Locating the biaxial strain in the (111) plane at which Fe3Ni (Cu3Au type) attains a required net spin moment per atom

We sought the biaxial strain in the (111) plane at which the net spin moment per atom of Fe3Ni (Cu3Au type) reaches 1.22 μB, within 0.01 μB, using PBEsol calculations in FLEUR. Runs are available at -3.6, -2.4, -1.2 and 0 % and at no other settings.

The initial setting of 0 % results in 1.48 μB. Since the first run was made at an extreme setting and the value obtained was too high, the remaining settings all lie on one side. Of these, -1.2 % is the next, and it gives 1.38 μB. A straight line through the last two runs reaches the target at about -3.1 %. The nearest available setting is -3.6 %, which gives 1.22 μB. This meets the target within the tolerance, and the search is therefore complete.